The aim is to identify which of 12 films with (110) faces has an ionisation energy of 5.4 eV within 0.1 eV. Candidates are calculated one after another with PBE in CP2K. Below, each candidate is listed with its band gap from earlier calculations.

```json
[
  {"candidate": "BAs(110)", "crystal structure": "zinc blende", "film": "6.8 Å", "band gap (eV)": 0.58},
  {"candidate": "ZrHfO4(110)", "crystal structure": "I4_1/a", "film": "3.6 Å", "band gap (eV)": 3.76},
  {"candidate": "Mg2ZnCdO4(110)", "crystal structure": "P4mm", "film": "11.1 Å", "band gap (eV)": 0.89},
  {"candidate": "Mg5Zn2O7(110)", "crystal structure": "–", "film": "10 Å, Zn at the surface", "band gap (eV)": 1.16},
  {"candidate": "KCl(110)", "crystal structure": "CsCl type", "film": "13.6 Å", "band gap (eV)": 4.22},
  {"candidate": "CuCl(110)", "crystal structure": "zinc blende", "film": "5.7 Å", "band gap (eV)": 1.52},
  {"candidate": "CdSe(110)", "crystal structure": "zinc blende", "film": "4.4 Å", "band gap (eV)": 2.01},
  {"candidate": "BaS(110)", "crystal structure": "rock salt", "film": "20.2 Å", "band gap (eV)": 1.89},
  {"candidate": "BN(110)", "crystal structure": "zinc blende", "film": "5.1 Å", "band gap (eV)": 2.60},
  {"candidate": "InAs(110)", "crystal structure": "–", "film": "13 Å, As at the surface", "band gap (eV)": 0.50},
  {"candidate": "MgCdO2(110)", "crystal structure": "P4/mmm", "film": "4.6 Å", "band gap (eV)": 0.42},
  {"candidate": "Li3PSe2S2(110)", "crystal structure": "Fmm2", "film": "5.8 Å", "band gap (eV)": 2.23}
]
```

The choice of candidates is guided by earlier results for films with (110) faces, in which a larger band gap mostly goes with a higher ionisation energy.

The search starts with MgCdO2(110), which gives 4.3 eV.

A larger band gap is sought in the next candidate because the last result lies below the target. This leads to CdSe(110), with 2.01 eV, which gives 5.8 eV.

Drawing a straight line through the last two points, the target should sit near a band gap of 1.59 eV. CuCl(110) is nearest among those left, with 1.52 eV, and comes out at 5.4 eV.

With this result inside the tolerance, the crystal is identified as the one sought, after three runs.